# The change in volume per atom of zirconium-doped crystals that contain oxygen and a search for a target value

The task is to find, among 12 zirconium-doped crystals that contain oxygen, a crystal with a change in volume per atom of 2.3 %. The tolerance is 0.1 %. The calculations use HSE06 in the unnamed code, one candidate at a time.

The distance to the site's neighbours of every candidate is known from earlier calculations. It is shown below.

```
candidate,crystal structure,defect,mean distance to neighbours (Å)
Nb2O5,C2/c,"Zr-doped, cell of 28 atoms",2.096
MgTi2O5,Cmcm,"Zr-doped, cell of 48 atoms",2.075
In2Si2O7,C2/m,"Zr-doped, cell of 44 atoms",2.106
RuO2,P4_2/mnm,"Zr-doped, cell of 24 atoms",2.056
CaTa4O11,P6_322,"Zr-doped, cell of 32 atoms",2.080
Ca2VO3,C2/m,"Zr-doped, cell of 48 atoms",2.286
Ti5Ge3O,P6_3/mcm,"Zr-doped, cell of 36 atoms",2.683
CoPtO2,R-3m,"Zr-doped, cell of 28 atoms",2.062
IrO2,P4_2/mnm,"Zr-doped, cell of 24 atoms",2.047
TiZnO3,R3c,"Zr-doped, cell of 40 atoms",2.018
TaBiO4,P-1,"Zr-doped, cell of 24 atoms",2.101
HfNb3O6,R-3,"Zr-doped, cell of 40 atoms",2.099
```

Among zirconium-doped crystals that contain oxygen, a larger distance to the site's neighbours mostly goes with a smaller change in volume per atom. Earlier results show this. We use it to choose the next candidate. The first candidate is Zr-doped RuO2. Its change in volume per atom comes out at 3.4 %. The value is too high. We therefore choose a crystal with a larger distance to the site's neighbours. That crystal is Zr-doped In2Si2O7, with 2.106 Å. It gives 1.2 %. A linear estimate suggests a distance to the site's neighbours of about 2.081 Å. No remaining candidate is closer to this than Zr-doped CaTa4O11, at 2.080 Å. The calculation gives 2.3 %. This crystal meets the target within the tolerance. No further candidates are needed.